Target: a formation energy of −0.83 eV/atom, within 0.09 eV/atom. Candidates: 10 crystals that contain scandium. I calculate them one by one with r2SCAN, in GPAW 26.7.0.

The mean atomic mass is known in advance for all candidates:

```
candidate   structure  mean atomic mass (u)
ScAlAu         P6_3mc                    90
ScAl2InO6          R3                    31
YSc2AlN4         Cmme                    33
ScH2F          P4/mmm                    16
ScNb2VO8         C222                    34
Sc2Ge2Te4S         Cm                    86
KScTeS           Pmm2                    61
Y2Sc2InN5        Immm                    45
Y2Sc3AlN6          Cm                    35
ScCuS2          I-42d                    43
```

My choice follows earlier results for crystals that contain scandium, in which the formation energy is mostly higher where the mean atomic mass is higher.

1. The first calculation, for ScAl2InO6, gives −3.00 eV/atom.
2. That is below the target. Next is ScAlAu, with a higher mean atomic mass of 90 u. Result: −0.81 eV/atom.

This crystal meets the target. Done after two runs.